## Search among crystals that contain gold for a crystal with a given formation energy

Candidates from 9 crystals that contain gold are calculated one by one with RPBE in GPAW until one has a formation energy of -0.4309 eV/atom within 0.0400 eV/atom.

Earlier calculations give the following values of mean nearest-neighbour distance for the candidates.

| candidate | structure | mean nearest-neighbour distance (Å) |
|---|---|---|
| CuAgAu2Sn2 | Cmcm | 2.794 |
| AuPd3SnBi | P3m1 | 2.836 |
| AgAu2Sn | F-43m | 2.985 |
| Ag2AuSb | P3m1 | 2.974 |
| Al2Au | antifluorite | 2.644 |
| AuW3 | Fm-3m | 2.797 |
| InAuPd3Sn | P3m1 | 2.774 |
| Au3W | Fm-3m | 2.848 |
| InAg2Au | P3m1 | 2.974 |

Previous results for crystals that contain gold link a larger mean nearest-neighbour distance mostly to a higher formation energy, and the choice is based on this.

CuAgAu2Sn2 comes first and gives -0.0787 eV/atom. This is too high, so a crystal with a smaller mean nearest-neighbour distance follows: Al2Au (2.644 Å), which gives -0.4170 eV/atom. This is the crystal sought, and the search ends.